The task is to pick, from 8 crystals of space group R-3m that contain sulfur, a crystal whose density is 5.477 g/cm³, within 0.080 g/cm³. The density is computed with HSE06 in VASP, one candidate after another. As a guide, the mean atomic mass of all candidates is listed here.

```json
[
  {"candidate": "CuInS2", "mean atomic mass (u)": 60.62},
  {"candidate": "KScS2", "mean atomic mass (u)": 37.04},
  {"candidate": "LiInS2", "mean atomic mass (u)": 46.47},
  {"candidate": "YCuS2", "mean atomic mass (u)": 54.14},
  {"candidate": "ScAuS2", "mean atomic mass (u)": 76.51},
  {"candidate": "AlCuS2", "mean atomic mass (u)": 38.66},
  {"candidate": "GaCuS2", "mean atomic mass (u)": 49.35},
  {"candidate": "InAuS2", "mean atomic mass (u)": 93.98}
]
```

Earlier results show that, for crystals of space group R-3m that contain sulfur, those with a higher mean atomic mass mostly have a higher density. The choice of candidates follows this.

For the first calculation I took InAuS2. The result is 6.516 g/cm³. This is too high. Going to a lower mean atomic mass leads to CuInS2, at 60.62 u, which gives 4.406 g/cm³. From a straight line through the two most recent results, the target should sit at a mean atomic mass of about 77.55 u. The best match left is ScAuS2 at 76.51 u, giving 5.524 g/cm³. So this is the one, and the search ends after three runs.